The task is to find a crystal with a surface energy of 0.462 J/m², within 0.060 J/m². There are 15 films with (11-20) faces to choose from. We calculate them one by one with PBEsol in the unnamed plane-wave code.

Earlier calculations give the mean nearest-neighbour distance of each candidate. The table below lists them.

| candidate | crystal structure | film | mean nearest-neighbour distance (Å) |
|---|---|---|---|
| Hf2AsP(11-20) | P6_3/mmc | 3.7 Å | 2.5308 |
| K4PdPt(11-20) | R-3m | 10.7 Å | 3.1727 |
| InF3(11-20) | R-3c | 8.1 Å | 2.0235 |
| Al4Sb3As(11-20) | R3m | 10.7 Å | 2.5718 |
| Al2GaP3(11-20) | P3m1 | 7.7 Å | 2.3330 |
| Zn2Cd2HgS5(11-20) | R3m | 8.0 Å | 2.3715 |
| Al3Ga2SbAs4(11-20) | R3m | 6.1 Å | 2.4642 |
| ScGaO3(11-20) | R3c | 5.2 Å | 1.9270 |
| AlGa4As5(11-20) | R3m | 8.0 Å | 2.4342 |
| ScAlGaN3(11-20) | P3m1 | 4.8 Å | 1.8824 |
| TaNbN2(11-20) | P-6m2 | 7.4 Å | 2.0903 |
| CuAuPdSn2(11-20) | P3m1 | 6.7 Å | 2.6322 |
| Ca2SF2(11-20) | P-3m1 | 9.7 Å | 2.3673 |
| SrZnGaPt(11-20) | R3m | 10.9 Å | 2.6542 |
| Pb5Te2Se2S(11-20) | R3m | 6.6 Å | 2.7980 |

Among films with (11-20) faces, a larger mean nearest-neighbour distance mostly goes with a lower surface energy. Earlier results show this. It guides our choice.

The first candidate is InF3(11-20). Its surface energy comes out as 0.707 J/m². This lies above the target. So we move to a larger mean nearest-neighbour distance. Al2GaP3(11-20) has 2.3330 Å and gives 0.947 J/m². This goes against our guide. The result for Al2GaP3(11-20) is further from the target. Clearly the mean nearest-neighbour distance does not decide everything. The search goes on. We are above the target and go to a larger mean nearest-neighbour distance: the calculation for Al4Sb3As(11-20), with a mean nearest-neighbour distance of 2.5718 Å, yields 0.616 J/m². The straight line through the last two results reaches the target at a mean nearest-neighbour distance of about 2.6829 Å, and SrZnGaPt(11-20) (2.6542 Å) is closest among those left. It gives 0.999 J/m². Against the rule of thumb, SrZnGaPt(11-20) takes us away from the target. The mean nearest-neighbour distance is not the only factor. The search continues. Since the result exceeds the target, Pb5Te2Se2S(11-20) follows, with a larger mean nearest-neighbour distance of 2.7980 Å, and yields 0.485 J/m². The result is close enough to 0.462 J/m², and the search stops here.